We search for the pressure that brings the band gap of Se2C (Pa-3) to 2.40 eV within 0.02 eV, using r2SCAN+rVV10 in the unnamed code. The available runs cover 0, 0.5, 1, 1.5 and 2 GPa and no settings in between.

A first calculation at 0 GPa returns 2.60 eV.

The search opens at the extreme end of the range, and the result there is too high. That leaves settings on one side only. We run 0.5 GPa next and obtain 2.49 eV.

From the last two runs, a linear estimate gives about 0.91 GPa. The closest setting is 1 GPa, and it gives 2.39 eV.

This lies within the tolerance around the target of 2.40 eV, so the search stops after three runs.